## Searching crystals of space group P6_3/mmc for a target minimum direct gap

Which of 13 crystals of space group P6_3/mmc has a minimum direct gap of 1.511 eV, within 0.080 eV? We calculate the minimum direct gap one candidate at a time with rVV10 in the unnamed plane-wave code.

Below is the mean nearest-neighbour distance of each candidate, as found in earlier calculations.

| candidate | mean nearest-neighbour distance (Å) |
|---|---|
| GaSe | 2.50 |
| MoS2 | 2.44 |
| MoSe2 | 2.57 |
| WO2 | 2.07 |
| SiO2 | 1.61 |
| MoTe2 | 2.77 |
| InS | 2.57 |
| GaS | 2.37 |
| WS2 | 2.44 |
| AlS | 2.34 |
| GaP | 2.27 |
| WSe2 | 2.57 |
| WTe2 | 2.77 |

Past results for crystals of space group P6_3/mmc point the way: a larger mean nearest-neighbour distance has mostly come with a smaller minimum direct gap, and the choice follows from that. We start with WTe2, which gives a minimum direct gap of 0.907 eV. Too low a value calls for a smaller mean nearest-neighbour distance. The candidate MoSe2, with 2.57 Å, is calculated next and gives 1.309 eV. A straight line through the last two results puts the target at a mean nearest-neighbour distance of about 2.47 Å. Of the candidates left, GaSe comes nearest (2.50 Å), and it gives 0.370 eV. The result for GaSe moved away from the target, against the rule of thumb, so the mean nearest-neighbour distance is clearly not all that counts. We carry on with the search. Since the result falls short of the target, I choose GaP, with a smaller mean nearest-neighbour distance of 2.27 Å. It yields 0.906 eV. Following a straight line through the two latest results, we aim for a mean nearest-neighbour distance of about 2.01 Å. That points to WO2 (2.07 Å), which gives 1.477 eV. With that, the crystal we were after is found, after five runs.